# Finding the strain along [0001] under uniaxial stress that gives InAlN2 (P3m1) the wanted minimum direct gap

Question: at which strain along [0001] under uniaxial stress does InAlN2 (P3m1) reach a minimum direct gap of 0.63 eV, to within 0.01 eV? The answer comes from PBE calculations run in FLEUR. We only have calculations at 0, +1, +2 and +3 %, so those are the settings to choose from.

At 0 %, the first result is 0.90 eV.

An extreme setting was tried first. The value there is too high. Only one direction is left open. Setting +1 % is run next. It yields 0.81 eV.

Going by a straight line through the last two runs, the target should be at about +3.0 %. Running at the nearest setting, +3 %, gives 0.63 eV.

It is within the tolerance, so the search is done after three runs.